**Transverse speed of sound among crystals that contain gallium**

We look for a transverse speed of sound of 2.930 km/s, within 0.100 km/s, among 14 crystals that contain gallium. Each candidate gets its own PET-MAD-S 1.6 calculation in UPET. The following table gives the mean atomic mass, known in advance, for all candidates:

| candidate | mean atomic mass (u) |
|---|---|
| Al3GaF12 (Im-3m) | 24 |
| AlGa2SbAs2 (P3m1) | 73 |
| Sc3GaN4 (R-3m) | 33 |
| Zr2GaSb3 (P-4m2) | 103 |
| KNa3Ga6 (I4mm) | 53 |
| Al5GaSb2As4 (Pmm2) | 62 |
| Sc2GaN3 (P4/mmm) | 34 |
| AlGa7Sb4As4 (Pm) | 81 |
| GaInSbAs (P3m1) | 95 |
| AlGa4Sb5 (R3m) | 91 |
| Ga3In2As5 (C2) | 81 |
| AlGa5As3P2N (Pm) | 56 |
| GaIn3N4 (Pm) | 59 |
| GaInTlSb3 (Imm2) | 126 |

We rely on a trend seen in crystals that contain gallium. There, the transverse speed of sound is mostly lower when the mean atomic mass is higher. The trend applies only to crystals that contain gallium.

AlGa4Sb5 is calculated first and gives 2.307 km/s. Below target. We move to a lower mean atomic mass and calculate AlGa7Sb4As4, at 81 u. This gives 2.583 km/s. Drawing a straight line through the last two points gives a mean atomic mass near 68 u. AlGa2SbAs2, at 73 u, is the nearest remaining choice. It yields 2.716 km/s. A linear estimate from the last two results points to a mean atomic mass of about 60 u. The closest candidate left is GaIn3N4, with 59 u. Its result is 3.084 km/s. A straight line through the last two results puts the target at a mean atomic mass of about 65 u. Of the remaining candidates, Al5GaSb2As4 comes nearest, at 62 u. It gives 2.910 km/s. The result matches the target within the tolerance. The search ends with this crystal after five runs.